Matching a specified mean nearest-neighbour distance among crystals that contain cobalt

Among 12 crystals that contain cobalt, a crystal with a mean nearest-neighbour distance of 2.70 Å (tolerance 0.01 Å) is sought. Each candidate is calculated separately with PBE in VASP 6.6.1. Candidates and their known mean atomic mass:

| candidate | mean atomic mass (u) |
|---|---|
| V8CoNi3 (Pm-3m) | 53.5 |
| Li2MnCoP2 (P-4m2) | 31.6 |
| HfCo6Ge6 (P6/mmm) | 74.5 |
| Al4Co2NiRh (P4/mmm) | 48.4 |
| FeCoNi8PdPt (Pm) | 73.8 |
| Co4NiCu (Cm) | 59.7 |
| Co3Rh (P-6m2) | 69.9 |
| Mn3Co2Ni (P-3m1) | 56.9 |
| Co2Ni2CuPd3 (Pmm2) | 77.3 |
| CoCuGe2 (Pmn2_1) | 66.9 |
| MnFe2CoPd8 (Pmm2) | 89.7 |
| Fe5Co (P-3m1) | 56.4 |

Selection rule, valid for crystals that contain cobalt: a higher mean atomic mass mostly indicates a larger mean nearest-neighbour distance, according to earlier results. For Li2MnCoP2, the first crystal calculated, the mean nearest-neighbour distance comes out as 2.35 Å. To raise the result, Co2Ni2CuPd3 is chosen, whose mean atomic mass is higher (77.3 u). Its value is 2.54 Å. The value is too low. MnFe2CoPd8, with its higher mean atomic mass of 89.7 u, is calculated next and yields 2.69 Å. The value lies within the tolerance around the target of 2.70 Å, so this crystal is the one sought.